Worked example: searching crystals that contain hafnium for a target density

We are looking for a density of 6.3 g/cm³, within 0.2 g/cm³, among 11 crystals that contain hafnium. The density is calculated for one crystal at a time, with vdW-DF-cx in SIESTA 5.4.2. For every candidate the mean atomic mass is already known. Here it is:

| candidate | structure | mean atomic mass (u) |
|---|---|---|
| Ba2HfTiO6 | Fm-3m | 60 |
| ZrHfN | Cmmm | 95 |
| Hf2SiSnO8 | Pmm2 | 53 |
| HfMoN2 | C2/m | 76 |
| HfCd2SnO6 | C2/m | 62 |
| HfIn | CsCl type | 147 |
| HfOs | CsCl type | 184 |
| HfMo3N4 | C2/m | 65 |
| HfSnPb2O6 | Pmm2 | 81 |
| HfTaSi2Ge2 | C2 | 93 |
| HfPtS4 | P2/m | 84 |

Earlier results for crystals that contain hafnium show that those with a higher mean atomic mass mostly have a higher density. We use this to guide the choice.

The first candidate is HfMo3N4. Its density comes out as 10.5 g/cm³.

Too high a result points to a lower mean atomic mass, and Hf2SiSnO8, at 53 u, is calculated next, yielding 3.3 g/cm³.

A linear estimate from the last two results suggests a mean atomic mass of roughly 58 u. We take Ba2HfTiO6, whose mean atomic mass of 60 u is nearest, and get 7.3 g/cm³.

At this point the exercise has a clear outcome. Following the rule, the wanted crystal should have a mean atomic mass from 53 u to 60 u, but no untried candidate lies in that interval. Of the crystals we did compute, Ba2HfTiO6 came nearest, with 7.3 g/cm³. In all, the search took three runs.